Out of 12 crystals that contain nitrogen, the goal is one with a band gap of 1.29 eV, within 0.20 eV. Candidates are calculated one after another with MS2 in GPAW.

Earlier calculations give the following mean nearest-neighbour distances for the candidates:

| candidate | structure | mean nearest-neighbour distance (Å) |
|---|---|---|
| AlCuNF | P3m1 | 1.844 |
| ScN | WC type | 2.274 |
| WN | WC type | 2.185 |
| TaWCN | Pmm2 | 2.203 |
| ScAlGaN3 | I4mm | 2.040 |
| AlN | rock salt | 2.022 |
| ScN | rock salt | 2.248 |
| RuWCN | Pmm2 | 2.158 |
| TiN | WC type | 2.147 |
| GaAlN2 | P-4m2 | 1.915 |
| Si3N4 | Fd-3m | 1.809 |
| NbN | rock salt | 2.195 |

What helps in picking candidates is that, for crystals that contain nitrogen, earlier results mostly pair a larger mean nearest-neighbour distance with a smaller band gap.

The calculation for NbN, the first candidate, gives 0.00 eV.

The result is below the target, so I moved to a crystal with a smaller mean nearest-neighbour distance, namely ScAlGaN3 (2.040 Å). That gives 1.20 eV.

So this crystal is the one, found after two runs.